Sifting through crystals of space group R3m in pursuit of a given volume per atom

Among 12 crystals of space group R3m, is there one whose volume per atom comes to 22.3 Å³, within 0.9 Å³? The volume per atom of each candidate is worked out in turn, using r2SCAN+rVV10 in VASP.

For every candidate, the mean atomic mass is known in advance:

| candidate | mean atomic mass (u) |
|---|---|
| TaSiC2 | 58.26 |
| Al2PN | 24.74 |
| K4CdAsP | 53.53 |
| MoSeS | 68.99 |
| PbIBr | 138.00 |
| PdBrCl | 73.92 |
| BiSbTe3 | 142.71 |
| WSe2 | 113.93 |
| MgSnTeS | 75.67 |
| Hf3N2 | 112.70 |
| HgCdSe2 | 117.74 |
| Si7Ge2C5 | 28.71 |

Previous results for crystals of space group R3m suggest a useful rule: where the mean atomic mass is higher, the volume per atom is mostly larger too. The search makes use of this.

Beginning with MoSeS, we obtain a volume per atom of 19.2 Å³. That is too low, so the next candidate should have a higher mean atomic mass: MgSnTeS, with 75.67 u. It gives 25.5 Å³. Since the value is above the target, a crystal with a lower mean atomic mass comes next. PdBrCl, whose mean atomic mass is 73.92 u, yields 22.0 Å³. That settles it: this is the crystal that meets the target of 22.3 Å³.